**Biaxial strain in the (0001) plane and the band gap of Ga3InSe3S (P3m1)**

The task is to find the biaxial strain in the (0001) plane that brings the band gap of Ga3InSe3S (P3m1) to 1.003 eV. A deviation of up to 0.030 eV is accepted. We use vdW-DF in SIESTA. All structures were first relaxed with PBE+D3(BJ). The calculations here used those structures. The available settings are -2.4, -1.6, -0.8 and 0 %. No others can be used.

The first run, at 0 %, gives 0.823 eV.

The search started from an extreme setting. That run gave a value that was too low. All remaining settings therefore lie on one side. The next choice was −0.8 %, which gave 0.999 eV. This meets the target of 1.003 eV within the tolerance. The search ends after two runs.